The band gap of crystals that contain copper compared with a target value

Which of 14 crystals that contain copper has a band gap of 0.605 eV, within 0.040 eV? The band gap is calculated with MS2 in GPAW, one candidate at a time. The crystal structures were relaxed beforehand with HSE06, a different method from the one used for the values here.

Each candidate's mean atomic mass is known from the start and appears in the following table.

| candidate | structure | mean atomic mass (u) |
|---|---|---|
| Al2CuAsTe2 | I-4m2 | 75 |
| CdCu2SiSe2S2 | Fmm2 | 61 |
| Sr2CuAuO4 | C2/m | 62 |
| Ga2CuAgTe2Se2 | C2 | 91 |
| Cu2O | Pn-3m | 48 |
| Al3CuP2Se2 | P-4m2 | 46 |
| Al2CuAsS2 | I-4m2 | 43 |
| Al2CuAsSe2 | I-4m2 | 58 |
| Al3CuP2Te2 | P-4m2 | 58 |
| Ga2CuAgTe2S2 | C2 | 79 |
| Ga3CuAsPTe2 | I2_12_12_1 | 79 |
| Cu2ZnSnS4 | I-4 | 55 |
| Al3CuP2S2 | P-4m2 | 34 |
| TiCu2HgS4 | I-42m | 63 |

To choose among the candidates, we use what earlier results for crystals that contain copper show: a higher mean atomic mass mostly comes with a smaller band gap.

First calculated is Al2CuAsSe2, and the result is 1.074 eV.

The value is too high. A higher mean atomic mass should help, so Ga2CuAgTe2S2 (79 u) is next. Its result is 0.592 eV.

That is within the tolerance of the target, and this crystal is the one we wanted.